Here 8 crystals of space group R-3m are searched for an elastic constant C12 of 36.69 GPa, within 0.20 GPa. SevenNet-0+D3(BJ) runs in SevenNet take them one after another. For each candidate, earlier calculations have already given the mean nearest-neighbour distance:

```
candidate,mean nearest-neighbour distance (Å)
Sb2Se3,2.833
Cs2CdTe2O6,2.141
CsNaF2,2.595
Sb2Te3,3.033
TiSiO4,1.697
Sb2S3,2.698
Cs2CdS2O6,1.909
BiSbTeSe2,2.898
```

Among crystals of space group R-3m, those with a larger mean nearest-neighbour distance mostly have a lower elastic constant C12, according to earlier results. The choice follows that.

First up: CsNaF2. Result: 23.59 GPa. The last result is below the target, so the search moves to a smaller mean nearest-neighbour distance. Cs2CdS2O6, with 1.909 Å, gives 36.57 GPa. Done in two runs: this crystal is the one that was looked for.